Let's find, for NbN (NiAs type), the biaxial strain in the (0001) plane at which the Drude plasma energy is 3.615 eV, allowing 0.030 eV either way. The calculations are done with PBEsol in VASP. Here the choice is fixed in advance: a run is possible at -2.4, -1.2, 0, +1.2 and +2.4 % and at no other setting.

We start at 0 % and get 3.485 eV. Too low, then. With a single point there's no telling which direction helps, so we try -2.4 % and get 3.235 eV. From a linear estimate based on the last two runs, the target should be near +1.2 %, so the next run is at +1.2 %, the nearest available, giving 3.633 eV. That is within the tolerance, so we stop.